### Searching films with (110) faces for a given electron affinity

Find which of 12 films with (110) faces has an electron affinity within 0.04 eV of 3.56 eV. Each candidate is calculated in turn, using HSE06 in VASP. The geometries used here come from relaxations with LDA. The following table lists the band gap for each candidate, taken from earlier calculations.

```
candidate     crystal structure                    film  band gap (eV)
CdTe(110)           zinc blende                   9.1 Å            2.3
TiO2(110)              I4_1/amd                   5.3 Å            4.5
GaAs(110)                  Pa-3                  12.2 Å            0.8
GaCuSe2(110)              I-42d                   7.8 Å            2.2
InSb(110)           zinc blende                   9.1 Å            1.3
ZnGeAs2(110)                  –  8 Å, As at the surface            0.9
AlSb(110)           zinc blende                  19.5 Å            1.2
BeSe(110)           zinc blende                   7.2 Å            3.4
Ga2S3(110)                 Imm2                  13.7 Å            3.5
AlP(110)            zinc blende                   7.7 Å            2.1
ZnTe(110)           zinc blende                   4.2 Å            3.3
GaSb(110)           zinc blende                  12.8 Å            1.1
```

Among films with (110) faces, a larger band gap has mostly gone with a smaller electron affinity in earlier results, and we use this to choose.

We begin with BeSe(110), which gives 3.14 eV. The result is too low, so a crystal with a smaller band gap comes next: CdTe(110), with a band gap of 2.3 eV. It gives 3.41 eV. The linear estimate for the band gap is about 1.7 eV. The nearest candidate left is InSb(110) (1.3 eV), giving 3.57 eV. This is the crystal we were looking for, so the search ends here.